### Search over the biaxial strain in the (110) plane for a specified strain normal to the plane in AlN (zinc blende)

At what biaxial strain in the (110) plane does the strain normal to the plane of AlN (zinc blende) reach 0.4 %, to within 0.1 %? This is answered with a series of PBE calculations in VASP. Runs are possible at -1.6, -0.8, +0.8 and +1.6 % and at no other setting.

At -1.6 %, the initial run yields 0.8 %.

Because a crystal that is stretched in a plane usually gets thinner across it and the current value is too high, the workflow selects +0.8 % as the next setting. It returns -0.4 %.

A straight line through the last two runs reaches the target at about -0.80 %. The nearest available setting is -0.8 %, which gives 0.4 %.

That is within the tolerance of the target value, and no further runs are needed.